I looked for the biaxial strain in the (10-10) plane at which the density of states near the Fermi level of Ti4W5 (P-3m1) reaches 0.967 states/eV per atom, within 0.004 states/eV per atom, by calculating it with HSE03 in the unnamed plane-wave code. Only -2, -1, 0, +1 and +2 % can be used as settings.

At 0 %, the first calculation yields 0.987 states/eV per atom. The first result exceeds the target. To find out which way to go, I made a second run at +2 % and obtained 1.050 states/eV per atom.

A linear estimate from the last two points gives about -0.6 %, so I chose the nearest available setting, -1 %. This yields 0.965 states/eV per atom. The value is within the tolerance, so the search was complete after three runs.